### Target mean nearest-neighbour distance for GaIn3P4 (P-43m) and the strain along [110] under uniaxial stress that yields it

For GaIn3P4 (P-43m), the strain along [110] under uniaxial stress is changed until the mean nearest-neighbour distance comes to 2.435 Å, within 0.001 Å. Method: PBEsol. Program: Quantum ESPRESSO. Runs are available only at -3.6, -2.4, -1.2 and 0 %.

At 0 %, the first run gives 2.441 Å. The value is too high, and stretching a crystal usually moves its atoms apart. So -2.4 % comes next. It gives 2.429 Å.

The last two runs, joined by a straight line, point to about -1.2 %. The closest available setting is -1.2 %, which gives 2.435 Å. That is close enough to 2.435 Å. Search done after three runs.